We look for the pressure that gives HfTiPb2O6 (I4mm) a lattice parameter a of 5.6414 Å, to within 0.0040 Å, using r2SCAN in the unnamed code. The setup allows runs at 0, 2.5, 5 and 7.5 GPa and at no other settings.

We begin with 0 GPa, which yields 5.6717 Å.
The value so far is too high. Since pressure usually shortens the lattice parameters, the next run moves to 2.5 GPa, which gives 5.6544 Å.
The linear estimate from the last two runs points to 4.4 GPa. We run at 5 GPa, the closest setting we have, and get 5.6341 Å.
The search ends here without a setting that fits. Results for 2.5 GPa and 5 GPa lie on either side of 5.6414 Å, and neither is close enough. Of the two, 5 GPa is closest, giving 5.6341 Å. Interpolating linearly between them gives about 4.1 GPa.